You vary the thickness of a film with (110) faces for NbNiSi (half-Heusler) until its surface energy comes to 1.972 J/m² within 0.005 J/m². The calculations run in MACE 0.3.16 with MACE-MPA-0. You can run the calculation only at 3.9, 5.9, 7.9 and 9.8 Å.

Run one uses 5.9 Å and returns 2.042 J/m².
That is too high, and one run does not show which way to go, so the second run uses 9.8 Å. It gives 2.076 J/m².
Wrong direction: the next run, at 3.9 Å, lies on the other side and gives 1.970 J/m².
The value is within the tolerance, and the search ends after three runs.